The task is to find the strain along the line at right angles to a shortest lattice vector under uniaxial stress at which Bi4Te3S3 (single layer) has a minimum direct gap of 1.279 eV, to within 0.008 eV. The calculations use PBE in VASP. Before these calculations, the structures were relaxed with a different method, PBEsol. Only the following settings are available for runs: 0, +1, +2 and +3 %.

A first calculation at +2 % yields 1.179 eV. The value is below the target. With only one run we do not yet know the direction, so we try +3 % and obtain 1.116 eV. The linear estimate from the last two runs is about +0.4 %. The nearest setting we can use is 0 %, and it yields 1.276 eV. The value falls within the tolerance, so no further runs are needed. In all, the search took three runs.